Finding the pressure that gives LiHf2BiO6 (I-42m) the wanted density

Question: at which pressure does LiHf2BiO6 (I-42m) reach a density of 8.7 g/cm³, to within 0.1 g/cm³? The answer comes from PBEsol calculations run in VASP. We only have calculations at 0, 4, 8 and 16 GPa, so those are the settings to choose from.

The first run, at 4 GPa, gives 8.9 g/cm³. The value so far is too high. Since pressure raises the density, the next setting to try is 0 GPa, which gives 8.7 g/cm³. That counts as a match for the target, and the search ends here after two runs.